### Adjusting the share of Ni replaced by Pt to give FeNi3 (Cu3Au type) a chosen volume per atom

For FeNi3 (Cu3Au type), the task is to find the share of Ni replaced by Pt at which the volume per atom comes to 10.598 Å³, give or take 0.200 Å³. The runs were done with PBEsol in VASP. One thing to be aware of is that the setting cannot be varied freely. Runs are possible at 0, 33.3, 66.7, 83.3 and 100 % and at no other values.

At 83.3 %, the starting point, the result is 13.811 Å³. That lies above the target, and from one run there is no way to know the right direction. So I checked 66.7 %, and it gives 13.177 Å³.

The value moved toward the target, though not far enough. Going further, to 33.3 %, gives 11.941 Å³. That step went the right way but not far enough, so the next run is at 0 %, further on. It gives 10.598 Å³. This result is within the tolerance, which ends the search.